Finding the strain along [001] under uniaxial stress that gives BaNiS2 (P4/nmm) a target mean nearest-neighbour distance

Which strain along [001] under uniaxial stress gives BaNiS2 (P4/nmm) a mean nearest-neighbour distance of 2.517 Å, to within 0.001 Å? Runs with PET-MAD-S 1.6 in UPET settle the question. For this task, you pick your runs from -1, 0, +1 and +2 % and from nothing else.

The search begins at 0 %, which gives 2.522 Å. The current value is too high. From physics we know that stretching a crystal usually moves its atoms apart, so -1 % is the sensible next choice. It yields 2.517 Å. That meets the target within the tolerance. The search ends here, after two runs.